The task was to set the strain along [11-20] under uniaxial stress so that GaIn3Se4 (P3m1) had a density of 5.382 g/cm³, within 0.005 g/cm³. Calculations with PBE+D3(BJ) in GPAW answered it. Runs were possible only at -2, -1, 0, +1 and +2 %.

The first run was at 0 %. It gave 5.409 g/cm³. We had a value that was too high. The physics was clear: stretching a crystal usually lowers its density. So +2 % came next. Its result was 5.357 g/cm³.

Fitting a straight line to the last two points gave about +1.0 %. At +1 %, the nearest available setting, the value was 5.382 g/cm³. The result was close enough to the target of 5.382 g/cm³. The search ended after three runs.